## Si5Ge3 (Amm2): setting the in-plane stress through the choice of biaxial strain in the (100) plane

The aim was an in-plane stress of 1.29 GPa for Si5Ge3 (Amm2), to within 0.30 GPa, by adjusting the biaxial strain in the (100) plane. The calculations used SevenNet-0 in SevenNet 0.13.0. Calculations can only be run at the following settings: -2, -1, +1 and +2 %.

At +2 %, the calculation gives 2.58 GPa. Because more stretching needs more tensile stress, and the current value is too high, the appropriate next step is -1 %. The run there gives -1.46 GPa.

Linearly, the target would be reached at about +1.0 %. The nearest setting available is +1 %, and it yields 1.34 GPa. This meets the target within the tolerance. The search is complete after three runs.